Setting the effective electron mass of Sn2Pb3Te3Se2 (I4mm) by strain along [110] under uniaxial stress

For Sn2Pb3Te3Se2 (I4mm), the strain along [110] under uniaxial stress is sought that brings the effective electron mass to 0.23 mₑ, within 0.01 mₑ, using r2SCAN calculations in VASP. The crystal structures were relaxed beforehand with PBE. Only the settings -3, -1.5, 0 and +3 % can be computed.

A first calculation at +3 % returns 0.34 mₑ. An extreme setting was tried first and returned a value above the target. The search continues on the one side left, with -1.5 %, which gives 0.20 mₑ. The linear estimate from the last two runs is about -0.5 %. The closest setting available is 0 %, which gives 0.23 mₑ. That result meets the target of 0.23 mₑ within the tolerance. The search stops after three runs.